We search 10 crystals that contain selenium for an effective hole mass of 0.757 mₑ, within 0.020 mₑ, calculating one candidate at a time with r2SCAN+D3(BJ) in the unnamed code.

Earlier calculations provide the band gap for each of the candidates, which we collect in the table below.

\begin{tabular}{lr}
\hline
candidate & band gap (eV) \\
\hline
Al4TeSeS2 (P3m1) & 0.839 \\
W2MoSeS5 (Cm) & 1.081 \\
TeSe11 (C2) & 0.970 \\
GaAg2BSe2S2 (C2) & 1.755 \\
Sc2Se3 (C2/m) & 1.048 \\
InSbSe3 (R3m) & 0.671 \\
Bi3SbTe2Se4 (Cm) & 0.524 \\
Na3Li5Se4 (P-43m) & 3.452 \\
Ga4Te3Se (P-6m2) & 0.361 \\
Sb6Te4Se4S (Cm) & 0.385 \\
\hline
\end{tabular}

For crystals that contain selenium, earlier results indicate that the band gap and the effective hole mass mostly rise together, with a larger band gap going with a larger effective hole mass. We let this guide the search.

For the first candidate, W2MoSeS5, the calculation gives 0.701 mₑ. That is too low, so the next candidate should have a larger band gap: GaAg2BSe2S2, with 1.755 eV, which gives 0.749 mₑ. We have therefore found the crystal in question and can stop here.